Density of LaTa2AlSe8 (C2) tuned by biaxial strain in the (001) plane

Calculations with PBE in VASP 6.6.1 were used to find the biaxial strain in the (001) plane that brought the density of LaTa2AlSe8 (C2) to 5.649 g/cm³, within 0.020 g/cm³. Settings available for the runs: 0, +1.5, +3 and +4.5 %. Nothing in between could be run.

A first calculation at 0 % gave 5.994 g/cm³. So far the result was too high. It is known that stretching a crystal usually lowers its density. On that basis +1.5 % was chosen next. It gave 5.872 g/cm³. Fitting a straight line to the last two runs gave about +4.2 %. The closest setting on hand, +4.5 %, was run next and gave 5.646 g/cm³. The result lay within the tolerance, so the search stopped there.